# Searching crystals that contain oxygen for a target effective hole mass

Question: which of 15 crystals that contain oxygen has an effective hole mass of 1.36 mₑ, within 0.09 mₑ? The effective hole mass is calculated one candidate at a time with SCAN in GPAW 26.7.0. Geometry relaxation was done separately, with PBEsol.

Earlier calculations give the band gap of each candidate:

\begin{tabular}{lrr}
\hline
candidate & structure & band gap (eV) \\
\hline
TiSiO4 & Cmmm & 1.55 \\
LaScO3 & P3m1 & 4.00 \\
Si3GeO8 & C2 & 5.45 \\
SnSiO4 & Cmmm & 2.86 \\
NbInO4 & C2/m & 4.06 \\
MgTi2GeO6 & R3 & 1.81 \\
ZrTiGe2O6 & P4mm & 1.83 \\
BaO & rock salt & 2.27 \\
YTaO4 & Cmmm & 3.16 \\
RbKSn2O3 & R-3m & 1.23 \\
ZrHfGe2O8 & I-4m2 & 4.95 \\
HfTiPb2O6 & P4mm & 2.07 \\
Al3GaO6 & R3 & 5.58 \\
NaLiTa2O6 & R3 & 3.79 \\
Ba4Se3O & Pm-3m & 1.65 \\
\hline
\end{tabular}

In earlier results for crystals that contain oxygen, band gap and effective hole mass mostly rise together: a larger band gap goes with a larger effective hole mass. The next candidate is chosen on that basis.

Starting with LaScO3: 2.02 mₑ. To bring the value down, SnSiO4 is chosen for its smaller band gap (2.86 eV). Result: 1.40 mₑ. This crystal is the one that was looked for, and the search ends.